**Finding the biaxial strain in the (11-20) plane that gives CoCuSn2 (P-3m1) a chosen volume per atom**

We want to find the biaxial strain in the (11-20) plane at which CoCuSn2 (P-3m1) has a volume per atom of 17.21 Å³, give or take 0.01 Å³. To do so, we run calculations with PBEsol in GPAW. Only the following settings can be computed: -1.5, -1, -0.5 and 0 %.

The first run, at 0 %, gives 17.26 Å³. With the current result too high, physics offers a clear hint: stretching a crystal usually gives it more volume. Following that hint, the search moves to -0.5 %, which gives 17.19 Å³. Here the search comes up empty. The results for -0.5 % and 0 % lie on either side of 17.21 Å³, and there is no setting between them to try. Neither is within the tolerance, though -0.5 % is the closer one, with 17.19 Å³. Joining the two results with a straight line gives an estimate of about -0.36 %.